### Finding the biaxial strain in the (11-20) plane that gives BaTiO3 (R3m) a set refractive index

The refractive index of BaTiO3 (R3m) depends on the biaxial strain in the (11-20) plane. We look for the setting that gives 2.398, within 0.005. Each run uses PBEsol in the unnamed code. We restrict the search to the settings we can compute, which are -1.6, -0.8, 0, +0.8 and +1.6 %.

Run one uses 0 % and yields 2.451.

The result lies too high. A single run cannot show the trend. We test +1.6 % and get 2.398.

The result is within the tolerance, so no further run is needed.